At what biaxial strain in the (0001) plane does the volume per atom of ZnHgSeS (R3m) come to 23.48 Å³, within 0.08 Å³? Calculations with LDA in CP2K answer this. The available settings are limited to -3, -1.5, 0, +1.5 and +3 %.

The first run, at 0 %, gives 23.11 Å³. Our current value is too low, and stretching a crystal usually gives it more volume. The search therefore moves to +1.5 %, which gives 23.52 Å³. That is within the tolerance, so the search ends here. An interpolation between the runs puts exactly 23.48 Å³ at about +1.35 %.